At what pressure is the elastic constant C12 of HfO2 (P4_2/nmc) 271 GPa, to within 2 GPa? We find out with PBEsol calculations in Quantum ESPRESSO. Runs are possible only at 0, 2.5, 5 and 7.5 GPa.

The first run, at 0 GPa, gives 241 GPa.
The first run sits at an end of the available range, and its value is too low. This leaves settings on one side only. The next run uses 5 GPa and gives 261 GPa.
The last two runs, joined by a straight line, point to about 7.5 GPa. The next run, at 7.5 GPa, the nearest available setting, gives 272 GPa.
This lies within the tolerance, so the search ends after three runs.